Matching a wanted minimum direct gap within crystals that contain boron

Among 9 crystals that contain boron, one with a minimum direct gap of 0.582 eV, within 0.100 eV, is sought. Calculations use PBE in VASP, for one candidate at a time.

For each candidate, the mean nearest-neighbour distance is known from earlier work. The table collects these results.

| candidate | mean nearest-neighbour distance (Å) |
|---|---|
| LaY3B4O12 (R32) | 1.5723 |
| LiPbBO4 (I-4) | 1.6464 |
| Sc4In2BN7 (Imm2) | 2.0945 |
| ScBN2 (P3m1) | 1.6981 |
| GaBAs2 (R3m) | 2.1963 |
| B2PN (P3m1) | 1.6997 |
| GaB2P3 (I-4m2) | 2.0663 |
| Al2B3N5 (Cm) | 1.5634 |
| Al3In4BN8 (Cm) | 1.8920 |

Earlier work on crystals that contain boron shows a trend. A larger mean nearest-neighbour distance mostly comes with a smaller minimum direct gap. The next candidate is chosen with this in mind.

The first candidate is LaY3B4O12. Its minimum direct gap comes out at 4.090 eV.

Since the result is too high, GaBAs2 comes next. Its mean nearest-neighbour distance of 2.1963 Å is larger. The calculation gives 0.192 eV.

By a straight line through the last two results, the target needs a mean nearest-neighbour distance of about 2.1339 Å. We pick Sc4In2BN7, whose mean nearest-neighbour distance of 2.0945 Å is closest. It gives 0.537 eV.

This meets the target of 0.582 eV, so the search ends here.